**Screening crystals that contain scandium by effective hole mass**

Target: an effective hole mass of 2.86 mₑ, within 0.07 mₑ. Candidates: 10 crystals that contain scandium. Each is calculated in turn with vdW-DF2, using SIESTA. Structures had been relaxed with r2SCAN before these calculations.

Known band gaps of the candidates, from earlier calculations:

<table>
<tr><th>candidate</th><th>structure</th><th>band gap (eV)</th></tr>
<tr><td>ScNbO4</td><td>P-4m2</td><td>1.855</td></tr>
<tr><td>Sc2TaNbO8</td><td>I-4</td><td>3.325</td></tr>
<tr><td>Sc3Al2InN6</td><td>Pmm2</td><td>1.062</td></tr>
<tr><td>ScAl3N4</td><td>Cm</td><td>3.664</td></tr>
<tr><td>Sc3Al2GaN6</td><td>Pmm2</td><td>1.003</td></tr>
<tr><td>YSc3Al2N6</td><td>Pmm2</td><td>0.604</td></tr>
<tr><td>Sc2TaVO8</td><td>I-4</td><td>2.448</td></tr>
<tr><td>YScIn2N4</td><td>Cm</td><td>1.117</td></tr>
<tr><td>Sc2TaBiO8</td><td>I-4</td><td>1.669</td></tr>
<tr><td>Sc2Hg3Sb4</td><td>P-43m</td><td>0.392</td></tr>
</table>

The choice uses a trend from earlier results for crystals that contain scandium: where the band gap is larger, the effective hole mass is mostly larger. The first candidate is Sc2TaVO8. Its effective hole mass comes out as 2.15 mₑ. To raise the result, the next crystal has a larger band gap: Sc2TaNbO8, 3.325 eV, giving 1.78 mₑ. Here the rule of thumb fails: Sc2TaNbO8 moved the result away from the target. Band gap is not the whole story. The search goes on. Since the value is too low, the next candidate has a larger band gap: ScAl3N4, with 3.664 eV. Result: 2.86 mₑ. This crystal meets the target 2.86 mₑ, and the search ends.